The task is to identify, among 8 crystals of space group P3m1 that contain germanium, a crystal whose Debye temperature equals 540.6 K within 10.0 K. Calculations are performed with r2SCAN in GPAW 26.7.0 for one candidate at a time.

To guide the search, we use the mean atomic mass, which is known for each candidate and is shown below.

```
candidate  mean atomic mass (u)
SiGe                         50
Si3Ge                        39
Si5Ge                        36
GeSiC2                       31
BaGaGeH                      70
SrGaGeH                      58
GeSn                         96
SrAlGeH                      47
```

In earlier results for crystals of space group P3m1 that contain germanium, those with a higher mean atomic mass have mostly shown a lower Debye temperature, and the selection of candidates relies on this.

The calculation for Si5Ge, the first candidate, yields 578.8 K.

Because the last result is too high, we move to Si3Ge, whose mean atomic mass of 39 u is higher. The calculation yields 545.6 K.

With this value inside the tolerance, the crystal sought has been found, and the search ends after two runs.